**Search for the biaxial strain in the (0001) plane that gives Nb3VSe4S4 (P-3m1) a target density**

At which biaxial strain in the (0001) plane does Nb3VSe4S4 (P-3m1) have a density of 5.48 g/cm³? A deviation of up to 0.02 g/cm³ is accepted. The search uses PBE+D3(BJ) calculations run in GPAW 26.7.0. The set of accessible settings is limited to -2, -1, 0, +1 and +2 %.

The first run is made at 0 %. It gives 5.64 g/cm³.

Status: the value is too high. Known relation: stretching a crystal usually lowers its density. Next setting: +2 %. Result: 5.48 g/cm³.

This value is within the tolerance around the target of 5.48 g/cm³. The search is complete after two runs.